Using PET-OMat-S in UPET, we calculate the lattice parameter a of Fe2CoO4 (spinel) at several settings of the pressure, looking for the one that gives 8.482 Å within 0.010 Å. Runs are available at 0, 1.5, 3 and 6 GPa and at no other settings.

The first run, at 0 GPa, gives 8.557 Å. A value that is too high can be corrected with some basic physics: pressure usually shortens the lattice parameters. So we move to 1.5 GPa. This gives 8.530 Å. A straight line through the last two runs reaches the target at about 4.2 GPa. The nearest available setting is 3 GPa, which gives 8.504 Å. That was a step the right way but too small. Going on to 6 GPa gives 8.456 Å. The search ends without a match. The settings 3 GPa and 6 GPa sit next to each other, and the target of 8.482 Å falls between their results, yet both miss the tolerance. Of the two, 3 GPa comes closest with 8.504 Å. If we draw a straight line between the two results, it meets the target at roughly 4.4 GPa.